Finding the biaxial strain in the (11-20) plane that gives Pt4GeTe5 (R-3m) a chosen strain normal to the plane

We look for the biaxial strain in the (11-20) plane at which Pt4GeTe5 (R-3m) has a strain normal to the plane of 1.3 %, within 0.2 %, using PET-OMat-S in UPET 0.3.1. Only the settings -2.4, -1.2, +1.2 and +2.4 % are available for runs.

The first run, at +2.4 %, gives −2.4 %.

The value so far is too low. Since a crystal that is stretched in a plane usually gets thinner across it, the next run uses −1.2 %, which gives 1.3 %.

This result is close enough to 1.3 %, so we stop here.